The task is to find the biaxial strain in the (001) plane at which Nb2O5 (C2/m) has an in-plane stress of 7.022 GPa, within 0.700 GPa, using SevenNet-0 in SevenNet. Calculations are available only at the following settings: -2, -1, +1 and +2 %.

A first run is made at -2 %. It gives -6.438 GPa.

It is known that more stretching needs more tensile stress. As the value is too low, the search moves to +1 % and obtains 3.457 GPa.

The last two runs, joined by a straight line, meet the target at about +2.1 %. The run at +2 %, the nearest available, gives 6.946 GPa.

With this value inside the tolerance, the search is complete after three runs.